### Step by step: matching a target formation energy among crystals that contain scandium

Among 17 crystals that contain scandium, we look for one whose formation energy comes to -2.564 eV/atom, allowing 0.100 eV/atom either way. We calculate the formation energy with WC in Quantum ESPRESSO, one crystal at a time.

Earlier calculations give us the mean nearest-neighbour distance of every candidate. These values are collected in the following table.

```
candidate  structure  mean nearest-neighbour distance (Å)
ScTiSi        P4/nmm                                2.708
Sc3GaO         Pm-3m                                2.330
Sc3InO         Pm-3m                                2.380
La3ScO         Pm-3m                                2.727
MgScAg2      Heusler                                2.886
La2ScAlO6        R-3                                2.028
ScCr2       P6_3/mmc                                2.592
ScAlO3          R-3c                                1.915
Sc2GaInN4       Cmmm                                2.189
ScInO3           R-3                                2.073
Sc3TlC         Pm-3m                                2.439
ScAlP2          P3m1                                2.416
ScAgTeS         Pmm2                                2.554
LaScF6         P-3m1                                2.205
Sc2AlInN4       Cmmm                                2.166
ScInN2        P4/mmm                                2.280
ScN        rock salt                                2.236
```

When we choose among the candidates, a pattern from earlier results helps. In crystals that contain scandium, those with a larger mean nearest-neighbour distance mostly also have a higher formation energy.

1. The first candidate is ScCr2. Its formation energy comes out as 0.143 eV/atom.
2. The result is above the target. Moving to a smaller mean nearest-neighbour distance leads to La2ScAlO6, whose mean nearest-neighbour distance is 2.028 Å. The calculation gives -3.492 eV/atom.
3. Joining the last two results with a straight line points to a mean nearest-neighbour distance near 2.172 Å. We choose Sc2AlInN4, whose mean nearest-neighbour distance of 2.166 Å is closest, and get -1.241 eV/atom.
4. A linear estimate from the last two results suggests a mean nearest-neighbour distance of about 2.085 Å. Among the crystals still left, ScInO3 is nearest, at 2.073 Å. Its result is -2.618 eV/atom.

That is within the tolerance, which means we have found the crystal we wanted.